Among 11 crystals of four elements, one with a band gap of 0.9 eV, within 0.2 eV, was sought. Candidates were calculated one after another with HSE06, using VASP. The geometries used here came from an earlier relaxation with r2SCAN.

The mean atomic mass was already known for each candidate and is listed below.

| candidate | structure | mean atomic mass (u) |
|---|---|---|
| Mg4TiSnO8 | F-43m | 27.98 |
| Sr2ZrTiO6 | Pmm2 | 41.03 |
| Sr2AlInSn2 | P6_3mc | 92.41 |
| ScNbPb2O6 | Amm2 | 64.83 |
| BaSrZr2O6 | Cmcm | 50.34 |
| ZnCu2GeSe4 | Ama2 | 72.62 |
| AlGaW2S8 | Cm | 60.07 |
| CdHgAs2P2 | C222 | 87.47 |
| AlIn5As4P2 | Pmm2 | 80.23 |
| Mg3ZnGe2O8 | R-3m | 29.40 |
| Ti2NbSiC4 | P3m1 | 33.10 |

Among crystals of four elements, a higher mean atomic mass had mostly gone with a smaller band gap in earlier results. The choice was guided by this. ScNbPb2O6 was calculated first. Its band gap was 3.9 eV. Since the value exceeded the target, the next candidate was Sr2AlInSn2, with a higher mean atomic mass of 92.41 u. Its result was 0.0 eV. Taking a linear estimate through the two latest results, the target corresponded to a mean atomic mass of about 86.05 u. CdHgAs2P2 came nearest with 87.47 u and gave 0.5 eV. Drawing a straight line through the previous two results pointed to a mean atomic mass of about 83.52 u. Among those left, AlIn5As4P2 (80.23 u) was closest. Its result was 1.0 eV. This crystal matched the target of 0.9 eV, and the search was ended after four runs.